Using PET-OMAD-S in UPET, the formation energy is calculated for one candidate after another, in order to find which of 15 crystals that contain hafnium reaches -0.6238 eV/atom within 0.0600 eV/atom. Earlier calculations provide the volume per atom for every candidate, as shown below.

| candidate | structure | volume per atom (Å³) |
|---|---|---|
| Zr2Hf2Ti3N7 | R3m | 10.6 |
| Hf3TiN4 | Pm-3m | 10.9 |
| Zr5HfTi4Si6 | Amm2 | 17.0 |
| HfTi2Si3 | Cmmm | 15.3 |
| HfNb2Si6 | C222 | 14.8 |
| HfMoS4 | Cmmm | 19.9 |
| Hf3Si3N8 | P31c | 13.3 |
| HfTi5C3N3 | Cm | 10.0 |
| Hf2SiGe | Pmmm | 17.7 |
| HfTiN2 | P-6m2 | 10.3 |
| HfAu2 | I4/mmm | 17.9 |
| HfGeTe4 | Cmc2_1 | 28.3 |
| ZrHf3Si4Se2S2 | I4mm | 17.0 |
| ZrHf3Ti2N6 | C2/m | 10.8 |
| HfTi3C4 | Pm-3m | 10.6 |

The choice is guided by earlier results for crystals that contain hafnium: where the volume per atom is larger, the formation energy is mostly higher as well.

For Hf3Si3N8, the first candidate, the calculation gives -1.3070 eV/atom.

The value is too low. Taking HfAu2 next, whose volume per atom is 17.9 Å³ and thus larger, gives -0.6151 eV/atom.

The result matches the target of -0.6238 eV/atom within the tolerance, so this crystal is the one looked for, found after two runs.